This page tracks a search through 12 films with (010) faces for a density of states near the Fermi level of 0.265 states/eV per atom within 0.040 states/eV per atom, with each candidate calculated separately in the unnamed code at the r2SCAN level. The table below collects the mean nearest-neighbour distance for every candidate, taken from earlier calculations.

\begin{tabular}{lrrr}
\hline
candidate & crystal structure & film & mean nearest-neighbour distance (Å) \\
\hline
Ni8PtSi2Ge(010) & – & 10 Å, Pt at the surface & 2.31 \\
TiNbMo2(010) & Imm2 & 6.7 Å & 2.64 \\
Ta3CN2(010) & Cm & 5.9 Å & 2.09 \\
TiTaSi4(010) & Amm2 & 7.1 Å & 2.46 \\
Ni2Pd3PtSi3(010) & Amm2 & 21.1 Å & 2.35 \\
TiSiGe(010) & Fdd2 & 10.8 Å & 2.56 \\
Pd5PtSi3(010) & Amm2 & 22.2 Å & 2.43 \\
TiW2(010) & Cmmm & 13.5 Å & 2.68 \\
Co2PtIrSi4(010) & – & 12 Å, Ir at the surface & 2.27 \\
NiGe(010) & Pnma & 8.6 Å & 2.31 \\
TiW(010) & Cmmm & 6.8 Å & 2.69 \\
Ta2VC3(010) & Immm & 4.4 Å & 2.09 \\
\hline
\end{tabular}

The choice is guided by a pattern seen in earlier results for films with (010) faces: a larger mean nearest-neighbour distance mostly comes with a higher density of states near the Fermi level. The first candidate is NiGe(010), and its density of states near the Fermi level comes out as 0.478 states/eV per atom. The target lies below this value. The next crystal should have a smaller mean nearest-neighbour distance, and Co2PtIrSi4(010), at 2.27 Å, is chosen. Its result is 0.291 states/eV per atom. Since the result agrees with the target value, 0.265 states/eV per atom, within the tolerance, this is the crystal we wanted.